Which of 8 crystals of space group I-42m has an effective hole mass of 0.47 mₑ, within 0.03 mₑ? The effective hole mass is calculated with mBJ in VASP, one candidate at a time. All geometries come from an earlier relaxation with r2SCAN.

Known values of the minimum direct gap, from earlier calculations:

```
candidate   minimum direct gap (eV)
CaHfAl2O6                     4.736
Zn2AlAgSe4                    2.374
In4AsP3                       1.282
SrHfAl2O6                     4.802
Zn2AlAuTe4                    1.679
BaHfAl2O6                     4.848
Zn2AlAgTe4                    2.088
Mg2GaAgSe4                    2.607
```

Among crystals of space group I-42m, a larger minimum direct gap has mostly gone with a larger effective hole mass in earlier results. The choice follows this trend.

Starting with CaHfAl2O6 gives 1.19 mₑ. The result exceeds the target, so a crystal with a smaller minimum direct gap follows. Zn2AlAgSe4, with 2.374 eV, gives 0.73 mₑ. Above the target. Zn2AlAuTe4 has a smaller minimum direct gap, 1.679 eV, and gives 0.41 mₑ. Linear estimate: a minimum direct gap of about 1.809 eV. Nearest remaining candidate: Zn2AlAgTe4, at 2.088 eV. Result: 0.45 mₑ. This is the crystal that was looked for, so the search ends.